### Which of the crystals of space group Amm2 has the wanted volume per atom

Which of 11 crystals of space group Amm2 has a volume per atom of 28.57 Å³, within 0.70 Å³? The volume per atom is calculated for one candidate at a time with LDA in SIESTA.

Known values of mean atomic mass for the candidates:

```
candidate     mean atomic mass (u)
Zr2TeSe                      97.25
ZrHf2NbO8                    55.76
MgZnGe4O10                   33.76
Ca2Zr2Te3Se3                 88.23
Zn4Te3Se                     90.41
InB5As6                      51.53
Zr3SiO8                      35.81
Al3NiCuRh                    51.02
HgSn2PbTe3Se                138.37
GaAgSeS                      72.16
Cd2Hg2TeSeS2                112.09
```

Among crystals of space group Amm2, those with a higher mean atomic mass mostly have a larger volume per atom. The search uses this as a guide.

The first candidate is Zn4Te3Se. Its volume per atom comes out at 25.47 Å³. Too low. Zr2TeSe is chosen next for its higher mean atomic mass of 97.25 u. The result is 21.14 Å³. Zr2TeSe did not behave as the rule of thumb expects. Its result went further from the target. So the mean atomic mass alone does not decide. With the result too low, the search moves to HgSn2PbTe3Se, whose mean atomic mass is 138.37 u, a higher value. It yields 28.93 Å³. The search ends with this crystal, after three runs. Its result is within the tolerance.